Finding the pressure that gives CdSe (wurtzite) the wanted mean nearest-neighbour distance

At what pressure does the mean nearest-neighbour distance of CdSe (wurtzite) come to 2.5239 Å, within 0.0040 Å? This is settled by calculations with SIESTA using PBEsol+D3. Only the settings 0, 2, 4, 6 and 8 GPa are accessible to the calculations, which restricts the comparison to these points.

Starting at 0 GPa, one obtains 2.6139 Å. The result so far was too high, and since pressure usually brings the atoms closer together, the next run used 2 GPa, which gave 2.5872 Å. The last two results, joined by a straight line, point to a setting of about 6.7 GPa. The nearest one, 6 GPa, gives 2.5440 Å. A linear estimate based on the two latest runs gives roughly 7.9 GPa, and the calculation at the closest available setting, 8 GPa, returns 2.5254 Å. This value is within the tolerance of the target, so no further runs were needed, and the search was complete after four runs.